Problem: which of 10 crystals of space group P4mm has a Young's modulus of 70.2 GPa, within 10.0 GPa? The Young's modulus is calculated for one candidate at a time with MACE-MPA-0 in MACE.

Here are the candidates together with their volume per atom, taken from earlier calculations.

| candidate | volume per atom (Å³) |
|---|---|
| Cu4AsP | 13.8 |
| HfTiCN | 11.1 |
| Mn2AlGaIn2 | 18.0 |
| Mn6ZnHgCN | 12.1 |
| FeNi2Pt | 12.6 |
| MnCo2Ni2Pt3 | 13.1 |
| Al2NiCu2Ag | 13.3 |
| CoPdSiGe | 13.5 |
| YSc4InN6 | 12.4 |
| WSiGe | 14.4 |

Since earlier results for crystals of space group P4mm show that a larger volume per atom mostly comes with a lower Young's modulus, the volume per atom serves as a guide.

To start, we take Al2NiCu2Ag, which gives 92.0 GPa.

To bring the result down, the search picks a crystal with a larger volume per atom: CoPdSiGe (13.5 Å³). It gives 120.8 GPa.

The value for CoPdSiGe went the wrong way, which shows that volume per atom alone does not decide the outcome. We go on. To bring the value down, WSiGe is calculated (volume per atom 14.4 Å³, larger): 379.3 GPa.

Here the rule of thumb fails: WSiGe lies further from the target, so more than volume per atom matters. The search proceeds. To bring the value down, Mn2AlGaIn2 is calculated (volume per atom 18.0 Å³, larger): 69.7 GPa.

This is the crystal we were looking for, so the search ends.